We searched 9 sheets that contain aluminium for one with an electron affinity of 2.08 eV, to within 0.10 eV. Candidates were calculated one after the other with r2SCAN+D3(BJ) in VASP. Below, the candidates are listed together with their band gap from earlier calculations.

| candidate | form | band gap (eV) |
|---|---|---|
| AlClO | 2 layers | 6.883 |
| AlCl3 | 2 layers | 6.113 |
| Mg2Al2Se5 | single layer | 2.034 |
| ScAlCl6 | single layer | 4.381 |
| AlHO2 | single layer | 5.004 |
| AlTe | 2 layers | 2.018 |
| AlSe | 5 layers | 1.605 |
| MgAl2H8 | single layer | 5.468 |
| AlIn2Se3 | 2 layers | 1.979 |

In earlier results for sheets that contain aluminium, the band gap and the electron affinity mostly move in opposite directions, so that a larger band gap goes with a smaller electron affinity. We use this to pick candidates.

For the first candidate, AlIn2Se3, the calculation yields an electron affinity of 3.94 eV. Too high a value calls for a larger band gap. The next candidate is MgAl2H8, at 5.468 eV, and it gives 2.72 eV. This is above the target, so we turned to AlClO, whose band gap of 6.883 eV is larger. Its result is 1.34 eV. The linear estimate based on the last two results is a band gap of about 6.124 eV. We therefore calculated AlCl3, whose band gap of 6.113 eV is the closest among those left, and obtained 2.08 eV. The search is complete: this is the crystal being looked for.